Protocol: selecting one of the crystals that contain aluminium by its effective hole mass

Which of 9 crystals that contain aluminium has an effective hole mass of 0.80 mₑ, within 0.02 mₑ? I calculate the effective hole mass candidate by candidate with mBEEF in VASP 6.6.1.

Before starting, I collect the known band gap of each candidate from earlier calculations in a table.

```json
[
  {"candidate": "LiAlS2 (P6_3/mmc)", "band gap (eV)": 2.7},
  {"candidate": "ZnAlPS (R3m)", "band gap (eV)": 2.9},
  {"candidate": "AlAuS2 (P6_3/mmc)", "band gap (eV)": 2.2},
  {"candidate": "Al2CS (P-4m2)", "band gap (eV)": 0.9},
  {"candidate": "Al2CO (P-4m2)", "band gap (eV)": 1.6},
  {"candidate": "Al2GaP2N (Imm2)", "band gap (eV)": 1.2},
  {"candidate": "ScAlIn2N4 (P2/m)", "band gap (eV)": 1.3},
  {"candidate": "ZnAlSbS (R3m)", "band gap (eV)": 0.5},
  {"candidate": "Al2GaSbP2 (Imm2)", "band gap (eV)": 1.2}
]
```

Guide for the search: among crystals that contain aluminium, earlier results show that a larger band gap mostly comes with a larger effective hole mass.

I begin with ScAlIn2N4 and obtain an effective hole mass of 0.47 mₑ.

The value is below the target. I move to LiAlS2, whose band gap is larger (2.7 eV), and obtain 0.81 mₑ.

With this crystal the target is met, and I end the search after two runs.